We look for the biaxial strain in the (0001) plane at which the effective electron mass of Ca5As3H (P6_3/mcm) reaches 0.924 mₑ, within 0.005 mₑ, and answer this with PBEsol calculations in GPAW. At present the workflow accepts just the settings -2, -1, 0 and +1 %.

The first result is 0.915 mₑ, at 0 %. This is too low, and one run does not show which way to go, so we make a second run at -1 %. It gives 0.845 mₑ. We moved the wrong way. A run on the other side, at +1 %, gives 0.927 mₑ. The result matches 0.924 mₑ within the tolerance, and the search stops after three runs.